Which of 12 crystals that contain tantalum has a maximum zone-centre phonon frequency without LO shift within 20.0 cm⁻¹ of 405.3 cm⁻¹? Candidates are calculated one by one with PBE in the unnamed plane-wave code.

Earlier calculations provide the mean nearest-neighbour distance of all candidates. They are collected in the table below.

```
candidate   structure  mean nearest-neighbour distance (Å)
YTaPb2O6         Amm2                                 2.06
TaWSi2Ge2        C2/m                                 2.70
TaNbN          P4/nmm                                 2.23
Ta3Al2W3C4      P-3m1                                 2.27
TaCoSi2          Pmmm                                 2.55
TiTaNb5Ru7       Amm2                                 2.66
HfTa3C4         Pm-3m                                 2.26
Ta5O12             C2                                 1.88
Ba2ScTaO6      P4/mmm                                 2.18
Ti2TaNbRu4       Pmmm                                 2.68
TaWSe8           P422                                 2.64
TaAl2Ni        I4/mmm                                 2.69
```

The candidates are crystals that contain tantalum. For such crystals that contain tantalum, earlier results link a larger mean nearest-neighbour distance with a lower maximum zone-centre phonon frequency without LO shift in most cases. The choice relies on this link.

The search starts with TaAl2Ni, which gives 308.5 cm⁻¹. The value falls short of the target, so the search moves to a smaller mean nearest-neighbour distance. TaCoSi2, at 2.55 Å, gives 404.6 cm⁻¹. This is within the tolerance. The search ends after two runs with this crystal.